**Finding a target elastic constant C13 among crystals that contain potassium**

It is to be determined which of 13 crystals that contain potassium reaches an elastic constant C13 of 5 GPa, with a tolerance of 1 GPa. The calculations are run one candidate at a time in VASP, with PBE.

The mean nearest-neighbour distance of each candidate, known from earlier calculations, is listed in the table below.

```
candidate	structure	mean nearest-neighbour distance (Å)
Rb3K3Cu2O2	P-4m2	2.954
KNbSO2	P4mm	2.207
K6ZnTe4	P6_3mc	3.179
CsKPtBr3Cl3	R3m	2.684
KMgSb	P4/nmm	3.178
K3As	P6_3/mmc	3.400
KSbO3	R-3	2.146
KBiS2	R-3m	2.959
K2Ca2AsP	P4mm	3.039
KBiO3	R-3	2.251
K2Sn2SbAs	P3m1	3.060
K3Bi	P6_3/mmc	3.633
K2IBr	P4/mmm	3.609
```

Among crystals that contain potassium, a larger mean nearest-neighbour distance has mostly been found together with a lower elastic constant C13 in earlier results. The choice of the next candidate was guided by this. The first candidate is KBiO3, for which 21 GPa is obtained. The value lies above the target, and a candidate with a larger mean nearest-neighbour distance is taken: K2Sn2SbAs (3.060 Å), which gives 13 GPa. The result is above the target. K2IBr, whose mean nearest-neighbour distance is larger (3.609 Å), is calculated next, and 3 GPa is obtained. Fitting a straight line to the last two results gives a mean nearest-neighbour distance of about 3.499 Å. So K3As is next, at 3.400 Å. Its result is 4 GPa. Since the result lies within the tolerance of the target, the search among the crystals is ended here, after four runs.